The question here is at which biaxial strain in the (010) plane the Fermi velocity of TiTaRe2 (Pmmm) reaches 6.184 ×10⁵ m/s, within 0.004 ×10⁵ m/s. We answer it with calculations using revPBE in FLEUR. The crystal structures were relaxed beforehand with a different method, PBEsol. Calculations are available only at the following settings: -1, 0, +1 and +2 %.

At 0 %, the first run gives 6.147 ×10⁵ m/s. That is too low, and one run alone does not show which way to go, so a second run is made at +2 %. It gives 6.096 ×10⁵ m/s. A straight line through the last two runs reaches the target at about -1.5 %. The nearest setting available is -1 %, which gives 6.185 ×10⁵ m/s. With this result the target of 6.184 ×10⁵ m/s is met, and the search ends.